## Pressure required for a target lattice parameter c in Hf2TiMoN4 (P4mm)

At which pressure does the lattice parameter c of Hf2TiMoN4 (P4mm) come to 8.7651 Å, to within 0.0050 Å? Calculations with PBE in VASP are used to find out. Permitted settings for the runs: 0, 3, 6 and 9 GPa.

A first calculation at 6 GPa yields 8.7997 Å. The last value is too high. Because pressure usually shortens the lattice parameters, the search moves to 9 GPa. The result there is 8.7683 Å. This meets the target of 8.7651 Å within the tolerance, and the search stops here.